Calculations in the unnamed code with PBEsol give the Drude plasma energy of one candidate at a time. The search covers 9 crystals of space group Cmcm. The target is 3.00 eV, within 0.08 eV.

Each candidate has a known volume per atom. These values come from earlier calculations and are listed below.

| candidate | volume per atom (Å³) |
|---|---|
| TiNi | 13.3 |
| NiCu2 | 11.0 |
| HfGe | 17.8 |
| ScSi | 17.6 |
| ZrSi | 17.2 |
| CaSi | 23.0 |
| YSi | 21.1 |
| CaGe | 24.0 |
| AlCu2 | 12.2 |

The choice is guided by earlier results. In crystals of space group Cmcm, a larger volume per atom mostly comes with a lower Drude plasma energy. The first candidate is NiCu2. Its Drude plasma energy comes out at 5.05 eV. That is too high. So a crystal with a larger volume per atom comes next: ZrSi, whose volume per atom is 17.2 Å³. It gives 3.64 eV. By a straight line through the last two points, the target needs a volume per atom near 20.0 Å³. YSi is closest, at 21.1 Å³, and gives 3.72 eV. For YSi, the value went the wrong way. So volume per atom alone does not decide the result. We continue. As the result lay above the target, CaSi was taken next for its larger volume per atom of 23.0 Å³, and it gave 3.03 eV. It meets the tolerance. This crystal is the answer, found after four runs.